**Status of the search among crystals that contain indium for a wanted minimum optical phonon frequency**

My aim is a crystal among 12 crystals that contain indium with a minimum optical phonon frequency of 58.25 cm⁻¹, give or take 3.00 cm⁻¹. I run PET-MAD-S 1.6+D3(BJ) calculations in UPET 0.3.1 for one candidate after another.

Here are the known values of the bulk modulus for the candidates, taken from earlier calculations.

| candidate | structure | bulk modulus (GPa) |
|---|---|---|
| Ga3InSb4 | P3m1 | 48.37 |
| Y2ScInN4 | I-4m2 | 178.50 |
| YGaIn2N4 | Cm | 137.27 |
| Y2Sc2InN5 | C2/m | 167.33 |
| GaInSe2 | P6_3mc | 30.26 |
| Al2InSb3 | I-4m2 | 49.42 |
| YSc3In2N6 | Pmm2 | 190.14 |
| InBAsN | P-6m2 | 68.48 |
| In2TeSe | R3m | 26.81 |
| YScInN3 | I4mm | 178.61 |
| YSc2InN4 | R-3m | 183.20 |
| Y2ScInN4 | C2/m | 173.63 |

Earlier results for crystals that contain indium show that those with a higher bulk modulus mostly have a higher minimum optical phonon frequency, and I used this to guide my choice. The first candidate is YSc3In2N6, with a minimum optical phonon frequency of 93.32 cm⁻¹. The value is above the target. I therefore chose YGaIn2N4, with its lower bulk modulus of 137.27 GPa, and got 88.18 cm⁻¹. Since the result is too high, I moved to InBAsN, whose bulk modulus is lower at 68.48 GPa. The result is 33.40 cm⁻¹. After three runs, I have not found the crystal I was looking for. From the results so far and the rule behind the search, it should have a bulk modulus between 68.48 GPa and 137.27 GPa, but none of the candidates I have not yet tried falls in that range. The closest result was that of InBAsN, at 33.40 cm⁻¹.